The aim is to identify which of 11 crystals of space group R3m that contain oxygen has a minimum direct gap of 2.9 eV, within 0.1 eV. The minimum direct gap is calculated for one candidate at a time with r2SCAN in VASP. The crystal structures used here had previously been relaxed with PBEsol. The candidates and their previously known mean atomic masses are as follows.

| candidate | mean atomic mass (u) |
|---|---|
| Zn4CdO5 | 45.4 |
| LiCoSeO | 40.2 |
| Na2Li2SO | 18.0 |
| ZnCdO2 | 52.4 |
| MgScGaO4 | 29.0 |
| K2BrClO6 | 29.0 |
| ZnAlInO4 | 38.7 |
| Mg3GaInO6 | 32.1 |
| AlInO3 | 38.0 |
| Si3SnO8 | 27.6 |
| K2TaNbO6 | 44.8 |

The choice of candidates is guided by earlier results for crystals of space group R3m that contain oxygen, in which a higher mean atomic mass mostly goes with a smaller minimum direct gap.

A first calculation for LiCoSeO gave a minimum direct gap of 1.3 eV. As the last result is too low, MgScGaO4, with a lower mean atomic mass (29.0 u), was calculated next and gave 3.9 eV. A linear estimate from the last two points places the target near a mean atomic mass of 33.3 u. The closest remaining candidate is Mg3GaInO6, at 32.1 u, which yielded 2.9 eV. With this result inside the tolerance, the search among the crystals was concluded after three runs.